## The minimum direct gap of crystals of three elements compared with a target value

Sought: a crystal among 9 crystals of three elements whose minimum direct gap is 8.22 eV, within 0.30 eV. The minimum direct gap is obtained with PBE0@PBE in GPAW, for one candidate at a time. The structures used here were obtained beforehand by relaxation with PBE.

The candidates are listed below together with their known mean atomic mass.

\begin{tabular}{lrr}
\hline
candidate & structure & mean atomic mass (u) \\
\hline
CdCO3 & R-3c & 34.5 \\
Zr5SiN8 & I-4 & 42.6 \\
MgBe3O4 & Cm & 14.4 \\
AlInAs2 & R3m & 72.9 \\
CsNbO3 & Amm2 & 54.8 \\
Al2InSb3 & P3m1 & 89.0 \\
CaCd2As2 & P-3m1 & 82.9 \\
HfSi2N4 & Cc & 41.5 \\
MgSiO3 & R-3 & 20.1 \\
\hline
\end{tabular}

In the earlier results for crystals of three elements, the minimum direct gap was mostly smaller for crystals whose mean atomic mass is higher. This trend guided the order in which candidates were examined.

1. The first candidate is Al2InSb3, and its minimum direct gap comes out as 1.73 eV.
2. Since the value is too low, a candidate with a lower mean atomic mass is chosen. MgSiO3 (20.1 u) gives 8.39 eV.

The target of 8.22 eV is matched within the tolerance by this crystal, and the search was closed after two runs.